**Search over pressure for the wanted Fermi velocity of CoCuAg2 (Pmm2)**

We want the pressure at which the Fermi velocity of CoCuAg2 (Pmm2) comes to 2.84 ×10⁵ m/s, give or take 0.01 ×10⁵ m/s, and we are finding it with WC in FLEUR MaX-R8.1. Before these calculations, we relaxed all structures with PBEsol. Runs are only possible at 0, 3, 6, 9 and 12 GPa.

Starting from 0 GPa, we get 2.73 ×10⁵ m/s.

A value that is too low from the very end of the range narrows things down to one side. Our next run therefore used 6 GPa, and it returned 2.81 ×10⁵ m/s.

From the last two points, a straight line hits the target at roughly 8.2 GPa. The closest setting on offer is 9 GPa, with a result of 2.84 ×10⁵ m/s.

That result falls inside the tolerance, which completes the search.